**Band gap across crystals of space group Fm-3m: a search for a target value**

We search among 10 crystals of space group Fm-3m for one with a band gap of 1.8 eV within 0.3 eV, computing one candidate at a time with HSE06@PBE in GPAW. We first relax all structures with PBE and then run the calculations on them.

For each candidate we already know the mean atomic mass, given below:

| candidate | mean atomic mass (u) |
|---|---|
| Cs2RbBiF6 | 67.4 |
| Li2TaNbO6 | 38.4 |
| Rb2CaMgF6 | 34.9 |
| Ba2NbAlO6 | 49.1 |
| Tl2SnCl6 | 82.2 |
| TaPb2BiO6 | 90.0 |
| Rb2SiF6 | 34.8 |
| K2TaBiO6 | 56.4 |
| TaSn2BiO6 | 72.3 |
| Cs2GeCl6 | 61.2 |

Among crystals of space group Fm-3m, a higher mean atomic mass has mostly gone together with a smaller band gap in earlier results, and the search makes use of this.

The search opens with Cs2RbBiF6. Its band gap is 6.1 eV. This is too high, so we take a crystal with a higher mean atomic mass next: TaPb2BiO6, whose mean atomic mass is 90.0 u. It gives 1.6 eV. That is within the tolerance, so the search has found its crystal.